**Adjusting share of Ca replaced by Cd to reach a set refractive index for CaCN2 (R-3m)**

Search over the share of Ca replaced by Cd for CaCN2 (R-3m), target refractive index 2.134, tolerance 0.010. Method PBEsol, program VASP. Only the following settings are open for runs: 0, 33.3, 66.7 and 100 %.

Starting at 66.7 %, the result is 2.045.
Below target. To find the direction, a second run at 100 %: 2.136.
The target was 2.134, and this result is within tolerance. Done.